Biaxial strain in the (001) plane needed to reach a target maximum zone-centre phonon frequency without LO shift for WMo (CsCl type)

Sought here is the biaxial strain in the (001) plane that gives WMo (CsCl type) a maximum zone-centre phonon frequency without LO shift of 192.70 cm⁻¹ within 0.60 cm⁻¹. The values come from EAM in LAMMPS 22 Jul 2025. At settings other than -0.75, 0, +0.75 and +1.5 %, no runs can be done.

With −0.75 % as the starting point, the value is 201.54 cm⁻¹.

Starting from an extreme setting gave a value that was too high. That leaves settings on one side only, and 0 % comes next, with a result of 195.50 cm⁻¹.

That step went the right way but not far enough, so +1.5 % is next. It gives 189.96 cm⁻¹.

Following a straight line through the last two runs leads to about +0.76 %. At +0.75 %, nearest to that, the result is 192.81 cm⁻¹.

The target of 192.70 cm⁻¹ is met within the tolerance, and the search is complete after four runs.